Using r2SCAN0+D4 in the unnamed code, the minimum direct gap is calculated for candidates from a set of 12 crystals of three elements, one after another, until one reaches 7.8 eV within 0.2 eV. The crystal structures were relaxed beforehand with a different method, PBE. The mean atomic mass of each candidate is already known and is listed in the table below.

```
candidate        mean atomic mass (u)
ZnCd3O4 (C2/m)                     58
Zn3SeS2 (P3m1)                     57
Li2ClF (P3m1)                      17
Al4Bi2O9 (Pbam)                    45
Mg3SeS2 (P3m1)                     36
Cd3SeS2 (P3m1)                     80
In2AsP (P-4m2)                     84
In2SbP (P-4m2)                     96
Al5As2P3 (R3m)                     38
Hg3SeS2 (P3m1)                    124
In5As2P3 (R3m)                     82
Ga5As2P3 (R3m)                     59
```

Earlier results for crystals of three elements show that those with a higher mean atomic mass mostly have a smaller minimum direct gap. This guides the choice of candidates.

The calculation for Al4Bi2O9, the first candidate, gives 5.1 eV.

The result lies below the target, so the search turns to Li2ClF, whose mean atomic mass of 17 u is lower. Its calculated value is 7.7 eV.

After two runs, Li2ClF is found to meet the target, with a calculated value of 7.7 eV.